**Selecting one of the crystals that contain aluminium by its longitudinal speed of sound**

The question here is which of 14 crystals that contain aluminium has a longitudinal speed of sound of 4.28 km/s, to within 0.20 km/s. I calculated the longitudinal speed of sound of the candidates one after another with PBEsol, using Quantum ESPRESSO.

The following table gives the previously calculated mean nearest-neighbour distance for each candidate.

```json
[
  {"candidate": "Al2HgS4", "structure": "I-4", "mean nearest-neighbour distance (Å)": 2.30},
  {"candidate": "Al2Ir", "structure": "P4/mmm", "mean nearest-neighbour distance (Å)": 2.54},
  {"candidate": "Sc2AlInN4", "structure": "Cmmm", "mean nearest-neighbour distance (Å)": 2.16},
  {"candidate": "AlGeP", "structure": "P3m1", "mean nearest-neighbour distance (Å)": 2.38},
  {"candidate": "ScAlN2", "structure": "P4/nmm", "mean nearest-neighbour distance (Å)": 2.01},
  {"candidate": "AlCuRu", "structure": "half-Heusler", "mean nearest-neighbour distance (Å)": 2.43},
  {"candidate": "La3AlP", "structure": "Pm-3m", "mean nearest-neighbour distance (Å)": 2.98},
  {"candidate": "AlGaSbP", "structure": "Pmm2", "mean nearest-neighbour distance (Å)": 2.46},
  {"candidate": "ScAlN2", "structure": "R3m", "mean nearest-neighbour distance (Å)": 1.95},
  {"candidate": "GaAlN2", "structure": "R3m", "mean nearest-neighbour distance (Å)": 1.91},
  {"candidate": "ScAl2N3", "structure": "P3m1", "mean nearest-neighbour distance (Å)": 1.93},
  {"candidate": "GaAlP2", "structure": "P3m1", "mean nearest-neighbour distance (Å)": 2.36},
  {"candidate": "AlInAs2", "structure": "Pmn2_1", "mean nearest-neighbour distance (Å)": 2.49},
  {"candidate": "YSc2Al3N6", "structure": "C2/m", "mean nearest-neighbour distance (Å)": 2.05}
]
```

For crystals that contain aluminium, previous results indicate that the longitudinal speed of sound is mostly lower when the mean nearest-neighbour distance is larger. This guided my selection. The first candidate was AlGaSbP, for which I obtained a longitudinal speed of sound of 5.21 km/s. That is too high. Moving to a larger mean nearest-neighbour distance, I calculated Al2Ir, whose mean nearest-neighbour distance is 2.54 Å, and found 5.64 km/s. The calculation for Al2Ir departs from the rule of thumb, moving away from the target. Other factors besides the mean nearest-neighbour distance evidently play a role. I proceeded with the search. Since the result is above the target, the next candidate was La3AlP, with a larger mean nearest-neighbour distance of 2.98 Å. This gave 4.37 km/s. This agrees with 4.28 km/s within the tolerance, so no further candidates needed to be examined.